### Adjusting the biaxial strain in the (100) plane until Hf3TiN4 (Cmmm) has the required volume per atom

Goal: find the biaxial strain in the (100) plane at which Hf3TiN4 (Cmmm) has a volume per atom of 11.375 Å³ (±0.030 Å³). All runs used PBE in VASP. Runs are only available at -2, -1, 0, +1 and +2 %.

A first run at 0 % gives 11.221 Å³. Since stretching a crystal usually gives it more volume and the value so far is too low, +2 % is the next setting to try. It gives 11.527 Å³. Drawing a straight line through the last two results gives about +1.0 %. At +1 %, the closest setting, the result is 11.372 Å³. Close enough to 11.375 Å³, so that ends the search after three runs.